At which biaxial strain in the (010) plane does the density of BN (Fmm2) reach 2.42 g/cm³, within 0.01 g/cm³? We answered this with calculations using rev-vdW-DF2 in VASP. The available runs are restricted to -2.4, -1.2, 0, +1.2 and +2.4 %, and intermediate settings were not computed.

The search began at 0 %, where the value is 2.30 g/cm³. So far the result is too low. Because stretching a crystal usually lowers its density, the search continued with -2.4 % and obtained 2.42 g/cm³. This is within the tolerance, which ends the search after two runs.